Which of 10 crystals of four elements has a density of 5.866 g/cm³, within 0.100 g/cm³? To find out, the density was calculated for one candidate after another with rev-vdW-DF2 in VASP 6.6.1.

For each candidate, the known mean atomic mass is shown in the table below.

```
candidate,structure,mean atomic mass (u)
TiMo3Se4S4,Pmm2,65
W4Te3Se2S3,Pm,114
Nb2Si3GeC4,R3m,39
TiMoSe3S,P3m1,69
ZrHfSnSe6,P3m1,96
NbVWS8,Cm,53
GaInSbI,P3m1,108
BiSbTe2Se,P2/m,133
TiMoSnSe6,P3m1,82
TaWMo2Te8,P3m1,131
```

The choice of candidates was guided by earlier results for crystals of four elements, in which a higher mean atomic mass is mostly accompanied by a higher density. For the first candidate, W4Te3Se2S3, the density is 8.317 g/cm³. As this is too high, a crystal with a lower mean atomic mass was needed, and TiMo3Se4S4, at 65 u, gives 5.582 g/cm³. The last two results give a linear estimate of about 70 u for the mean atomic mass. Among those left, TiMoSe3S comes nearest at 69 u, and its result is 5.599 g/cm³. Since the result is too low, I moved to ZrHfSnSe6, whose mean atomic mass is higher at 96 u, and this gives 6.240 g/cm³. A linear estimate based on the last two results suggests a mean atomic mass of about 80 u. Of the remaining crystals, TiMoSnSe6 (82 u) lies nearest to this, and its result is 6.016 g/cm³. The closest result obtained was 6.016 g/cm³, for TiMoSnSe6. According to the trend in the results and the guiding rule, a mean atomic mass between 69 u and 82 u would be needed, but no candidate left to try had a value in that range, and so the search was brought to an end at this point.